In this example, the pressure is sought at which the lattice parameter a of TaRu2 (P6_422) reaches 4.844 Å, within 0.002 Å. The question is answered by calculations with PET-MAD-S 1.6 in UPET 0.3.1. It should be kept in mind that runs are possible at 0, 2, 4 and 6 GPa and at no other settings.

At 0 GPa, the first run gives 4.862 Å. The result obtained so far is too high. This can be corrected by using the fact that pressure usually shortens the lattice parameters. On that basis 4 GPa is chosen, giving 4.829 Å.

The next setting is found with a straight line through the last two runs, which meets the target at about 2.2 GPa. At 2 GPa, the nearest setting available, a value of 4.845 Å is obtained. The required accuracy has been reached, and the search is finished with three runs.